The goal is a volume per atom of 27.78 Å³, within 0.40 Å³, among 9 crystals of space group Pm. We calculate candidates one by one with r2SCAN+D3(BJ) in the unnamed plane-wave code. Below, each candidate comes with its known mean atomic mass.

```
candidate      mean atomic mass (u)
Bi3SbSe4S2                   112.87
ZrTiSe6                       76.61
As3PTe6                      102.13
Li4MgZnSiGeO8                 21.63
Re2W2Se7S                    110.41
Mo4Se7S                       80.72
Bi4Te2SeS3                   126.63
PtSnSe2S2                     89.31
BiSb3Te6                     133.99
```

Among crystals of space group Pm, a higher mean atomic mass mostly goes with a larger volume per atom, according to earlier results. This guides which candidate we try.

For ZrTiSe6, the first candidate, we get 22.81 Å³.

Too low, so we pick As3PTe6, with a higher mean atomic mass of 102.13 u, and get 28.06 Å³.

This crystal meets the target of 27.78 Å³, so the search ends after two runs.